### AgInTe2 (I-42d): finding the share of In replaced by Al that gives a chosen density

We seek the share of In replaced by Al at which the density of AgInTe2 (I-42d) comes to 5.71 g/cm³, within 0.03 g/cm³. Each run is a calculation with r2SCAN in VASP 6.6.1. Calculations can be run only at the settings 0, 25, 50, 75 and 100 %.

At 0 %, the calculation yields 5.82 g/cm³. With the first run at the edge of the range and its value too high, one side of the range is closed. The next run is at 25 %. Its value is 5.70 g/cm³. This meets the target of 5.71 g/cm³ within the tolerance. The search stops after two runs.